For ScNbCS (R3m), the aim is a Fermi velocity of 3.324 ×10⁵ m/s, within 0.010 ×10⁵ m/s. The question is what strain along [0001] under uniaxial stress gets there, and PBEsol calculations in GPAW answer it. The search is confined to -2.4, -1.6, -0.8 and 0 %, as these are the only settings at which runs can be made.

The first run, at -1.6 %, gives 3.422 ×10⁵ m/s. This lies above the target. A second run at 0 % is needed to find the direction, and it gives 3.235 ×10⁵ m/s. A straight line through the last two runs reaches the target at about -0.76 %. The nearest available setting is -0.8 %, which gives 3.328 ×10⁵ m/s. With that, the target of 3.324 ×10⁵ m/s is met within the tolerance after three runs.